**Finding the biaxial strain in the (001) plane that gives TiTa2Nb2Ru5 (P4/mmm) the wanted density**

Using VASP with r2SCAN, I searched for the biaxial strain in the (001) plane at which the density of TiTa2Nb2Ru5 (P4/mmm) comes to 11.57 g/cm³, within 0.01 g/cm³. For this check, the available settings are -1.5, 0, +1.5 and +3 %, so the answer has to come from one of those.

Starting at 0 % gives 11.75 g/cm³.

Stretching a crystal usually lowers its density. Given that the value is too high, +3 % is the sensible next setting, and it gives 11.57 g/cm³. That is within the tolerance, so the search stops here.